A target surface energy among films with (10-10) faces

One candidate at a time, PBEsol calculations in VASP give the surface energy of 12 films with (10-10) faces, until one reaches 0.853 J/m² within 0.100 J/m². Earlier calculations give the mean nearest-neighbour distance of each candidate, listed below.

```
candidate,crystal structure,film,mean nearest-neighbour distance (Å)
TiNbC2(10-10),R-3m,5.4 Å,2.0106
InP(10-10),wurtzite,7.2 Å,2.4931
NiCuSb2(10-10),P-3m1,7.0 Å,2.4993
InAuO2(10-10),R-3m,5.7 Å,2.0135
CoCu(10-10),P-3m1,6.5 Å,2.4104
GaInN2(10-10),R-3m,5.4 Å,1.9512
NiPd(10-10),R-3m,5.4 Å,2.4776
WB2(10-10),P6_3/mmc,5.0 Å,1.8188
Sc(10-10),hcp,5.7 Å,3.0299
BaZnO2(10-10),P3_121,6.8 Å,2.0572
Hf3CN2(10-10),P6_322,9.4 Å,2.1748
PtBi(10-10),NiAs type,15.1 Å,2.7835
```

Among films with (10-10) faces, a larger mean nearest-neighbour distance mostly goes with a lower surface energy, according to earlier results. This guides the choice of candidates.

For InAuO2(10-10), the first candidate, the result is 1.281 J/m². The result is too high, so the next candidate has a larger mean nearest-neighbour distance: BaZnO2(10-10), with 2.0572 Å. It gives 0.895 J/m². The value meets the target 0.853 J/m² within the tolerance, so this crystal is the result of the search.